Among 16 crystals of three elements, the aim was to find one with a mean nearest-neighbour distance of 2.16 Å within 0.04 Å. The mean nearest-neighbour distance was calculated for one candidate at a time with r2SCAN in VASP.

The search was guided by the known mean atomic mass of each candidate, given in the table below.

| candidate | structure | mean atomic mass (u) |
|---|---|---|
| CoPd3Ge2 | Amm2 | 87 |
| CsRb3Au4 | Im-3m | 147 |
| Al2BP3 | I-4m2 | 26 |
| Cu3SbTe4 | I-42m | 103 |
| KGaS2 | I-42d | 43 |
| Ta5VN6 | P-6 | 87 |
| GaAuO2 | P6_3/mmc | 75 |
| HfWO4 | P-42_1m | 71 |
| ZnCdO2 | Pmc2_1 | 52 |
| RbPbCl3 | cubic perovskite | 80 |
| Ru2MoSi6 | I4/mmm | 52 |
| MgZn2Te3 | Cm | 90 |
| Hf2WC3 | I4/mmm | 96 |
| Rb2PtC2 | P-3m1 | 78 |
| MgPbS2 | Pmmn | 74 |
| AlBN2 | P-4m2 | 16 |

The choice was guided by earlier results for crystals of three elements, in which a higher mean atomic mass mostly went with a larger mean nearest-neighbour distance. Starting with MgZn2Te3, we obtained 2.67 Å. Since the value exceeded the target, the next candidate had a lower mean atomic mass. This was ZnCdO2 (52 u), which gave 2.03 Å. The result was too low, so a crystal with a higher mean atomic mass was chosen next: HfWO4, with a mean atomic mass of 71 u. It gave 1.99 Å. The result for HfWO4 moved away from the target, against the rule of thumb, so the mean atomic mass did not determine the outcome by itself. The search continued. Since the value fell short of the target, the next candidate had a higher mean atomic mass. This was CoPd3Ge2 (87 u), which gave 2.51 Å. According to a linear estimate, the target corresponded to a mean atomic mass of about 76 u. The next candidate was GaAuO2 (75 u), which gave 2.02 Å. A straight line through the last two results placed the target at a mean atomic mass of about 78 u. Of the remaining candidates, Rb2PtC2 came closest (78 u) and gave 2.17 Å. This value agreed with the target of 2.16 Å within the tolerance, and the crystal was taken as the one sought.